Using PBEsol in FLEUR, I went through 14 films with (100) faces that contain nickel one at a time to find one with a net spin moment per atom of 1.473 μB, allowing 0.040 μB. The crystal structures had been relaxed with PBE before these calculations. Values of density of states near the Fermi level for all candidates were available from earlier calculations, as follows:

| candidate | crystal structure | film | DOS within 0.2 eV of the Fermi level (states/eV per atom) |
|---|---|---|---|
| Fe2Ni3(100) | – | 7 Å, Ni at the surface | 1.1 |
| NiPt2Mo(100) | – | 9 Å, Ni at the surface | 1.2 |
| Fe2Ni2Pt(100) | – | 7 Å, Pt at the surface | 1.1 |
| Co3Ni2PtIr2(100) | – | 10 Å, Pt at the surface | 1.4 |
| Co2NiIr(100) | – | 10 Å, Co at the surface | 1.3 |
| Ni3AuPt(100) | – | 8 Å, Au at the surface | 1.6 |
| Ni3PdPt(100) | – | 8 Å, Pd at the surface | 1.7 |
| MnNi3Pt(100) | – | 8 Å, Mn at the surface | 1.2 |
| FeNi6(100) | C2/m | 8.2 Å | 1.4 |
| Ni2Pt(100) | Immm | 4.0 Å | 1.9 |
| Ni3Pt2(100) | – | 8 Å, Pt at the surface | 1.7 |
| AlCo2Ni(100) | I4/mmm | 7.1 Å | 1.4 |
| MnFeNi2(100) | I-4m2 | 7.1 Å | 1.0 |
| Ni3Pd2(100) | C2/m | 7.4 Å | 1.8 |

I relied on a trend seen in earlier results for films with (100) faces that contain nickel: a higher density of states near the Fermi level mostly came with a smaller net spin moment per atom.

I started with Ni3Pt2(100), which gave 0.615 μB.

Too low, so I moved to a lower density of states near the Fermi level and tried NiPt2Mo(100), whose density of states near the Fermi level is 1.2 states/eV per atom. The result was 0.000 μB.

The step to NiPt2Mo(100) led away from the target, against expectation, so the density of states near the Fermi level did not tell the whole story. The search continued. Since the value was too low, I went for MnFeNi2(100), with a lower density of states near the Fermi level of 1.0 states/eV per atom. It came out at 1.966 μB.

Since the value was too high, I went for Fe2Ni3(100), with a higher density of states near the Fermi level of 1.1 states/eV per atom. It came out at 1.497 μB.

The result was within the tolerance, so the search among the crystals ended here after four runs.